**The biaxial strain in the (0001) plane needed for a target strain normal to the plane in CaMg14Nb (P-6m2)**

The question for this entry: at which biaxial strain in the (0001) plane does the strain normal to the plane of CaMg14Nb (P-6m2) reach −0.6 %, within 0.1 %? We answer it with r2SCAN+D3(BJ) calculations in the unnamed plane-wave code. Calculations can be done at -1.6, -0.8, +0.8 and +1.6 %, and at no other setting.

At −1.6 % the result is 0.5 %. The value so far is too high. Since a crystal that is stretched in a plane usually gets thinner across it, the next setting to try is −0.8 %, which gives 0.3 %.

The last step went the right way but not far enough, so we go further, to +0.8 %. It gives −0.3 %. From the last two runs, a straight line predicts the target at roughly +1.60 %. The nearest setting on offer is +1.6 %. It yields −0.6 %. That meets the target of −0.6 % within the tolerance, so no further runs are needed.